Suppose we need SrF2 (fluorite) with a volume per atom of 15.617 Å³, within 0.020 Å³. Which biaxial strain in the (001) plane achieves this? Calculations with PBEsol in Quantum ESPRESSO will tell. Calculations are available only at the following settings: -2.25, -1.5, -0.75 and 0 %.

The first run, at 0 %, gives 15.903 Å³.

The value so far is too high. Because stretching a crystal usually gives it more volume, the next setting should lie on the side this indicates, so we try -1.5 %. It gives 15.606 Å³.

With this result inside the tolerance, the search ends after two runs.